Among 10 crystals that contain aluminium, one is sought whose band gap lies within 0.060 eV of 0.256 eV. Each candidate is calculated in turn with r2SCAN+D3(BJ) in VASP. Structural relaxation preceded these calculations and was done with PBE.

Already available for all candidates is the mean atomic mass, tabulated below.

```
candidate	structure	mean atomic mass (u)
Al2AsP	P3m1	40.0
AlGa4Sb5	R3m	91.5
Al4SbAs3	Cm	56.8
AlGaIn2N4	Cm	47.8
Al3Cu2	R-3m	41.6
Al3BSb3As	R3m	66.5
AlInSbP	P3m1	73.6
Al2CS	R3m	24.5
AlGa6InAs8	Pm	72.5
AlGa3InAs5	Imm2	72.6
```

Within crystals that contain aluminium, the mean atomic mass and the band gap have so far tended to move in opposite directions, those with a higher mean atomic mass mostly having a smaller band gap. This informs the selection.

AlGa3InAs5 is calculated first, giving a band gap of 0.646 eV. Since the value lies above the target, AlGa4Sb5 is chosen for its higher mean atomic mass of 91.5 u. Its result is 0.278 eV. This is the crystal that was sought, and the search ends.